I searched 9 crystals of four elements for a minimum direct gap of 0.8 eV, allowing 0.1 eV. The calculations were made with PBE+D3(BJ) in SIESTA 5.4.2, one candidate after another. Earlier calculations provide the volume per atom for all of the candidates, which I list here.

| candidate | volume per atom (Å³) |
|---|---|
| Mg2HgTe2Se (P3m1) | 31.661 |
| AlAgSi2N4 (I-4) | 10.615 |
| Ba2NaLiP2 (P-62m) | 26.389 |
| Mg2GeH2O5 (Imm2) | 12.540 |
| AlInCu2O4 (P-3m1) | 12.017 |
| KAgGeS3 (P2_1) | 24.343 |
| InBAsP (R3m) | 19.596 |
| SrGaSiH (P3m1) | 18.378 |
| Na2Bi2SO3 (Imm2) | 20.095 |

For crystals of four elements, earlier results indicate that the minimum direct gap is mostly smaller where the volume per atom is larger. The choice of candidates followed this.

I began with Na2Bi2SO3, whose minimum direct gap came out as 1.6 eV. This value is too high. A larger volume per atom was called for, so I chose KAgGeS3, at 24.343 Å³, which gave 1.9 eV. Against the rule of thumb, KAgGeS3 took the value away from the target, which shows that the volume per atom is not all that counts. The search continued from there. As the value was too high, I moved to Mg2HgTe2Se, whose volume per atom of 31.661 Å³ is larger. It gave 0.6 eV. This value is too low. A smaller volume per atom was called for, so I chose Ba2NaLiP2, at 26.389 Å³, which gave 0.8 eV. That result identifies the crystal I was looking for, and no further candidates were examined.